Using GPAW with HSE06@PBE, runs at several values of the strain along [010] under uniaxial stress are made until the band gap of Ge2SiN4 (Pm) is within 0.010 eV of 4.748 eV. All calculations start from structures that had already been relaxed with LDA. Runs are available only at the following settings: -1, 0, +1 and +2 %.

At 0 %, the starting point, the result is 4.681 eV. The value is below the target, and a single run cannot tell the direction. A second run at +1 % gives 4.581 eV. A straight line through the last two runs reaches the target at about -0.7 %. The nearest available setting is -1 %, which gives 4.748 eV. That falls within the tolerance, which completes the search in three runs.